Tuning the ionisation energy of BAs (zinc blende) by thickness of a film with (110) faces

The thickness of a film with (110) faces at which BAs (zinc blende) has an ionisation energy of 5.009 eV (tolerance 0.006 eV) is determined from a series of PBE+D3(BJ) calculations with CP2K 2026.2. All structures had been relaxed with PBEsol before these calculations. Calculations are available only at 6.7, 11.8, 16.9 and 21.9 Å.

An initial calculation at 11.8 Å gives 5.053 eV.

Too high, and with a single point the direction is undetermined. A second run at 6.7 Å yields 5.195 eV.

The last step moved the value away from the target. The next run is therefore on the other side, at 16.9 Å, and gives 5.009 eV.

This is within the tolerance of the target, and the search ends.